We wanted to find the biaxial strain in the (110) plane at which TiH2 (fluorite) had a density of states near the Fermi level of 0.50 states/eV per atom, give or take 0.01 states/eV per atom. For that we ran WC in FLEUR. We did not relax the structures in these runs. That had been done beforehand with PBE. Only the settings -2.25, -1.5, -0.75 and 0 % are admissible for the calculations.

We started at 0 % and got 0.58 states/eV per atom. That first run, at the outermost setting, gave a value that was too high. Nothing lay past it, so we went the other way to -0.75 %, and the result was 0.56 states/eV per atom. That step went the right way but not far enough, so we went further, to -2.25 %. It gave 0.45 states/eV per atom. A straight line through the last two runs reached the target at about -1.57 %. The nearest setting available was -1.5 %, and it gave 0.50 states/eV per atom. This was close enough to 0.50 states/eV per atom, so no further runs were needed.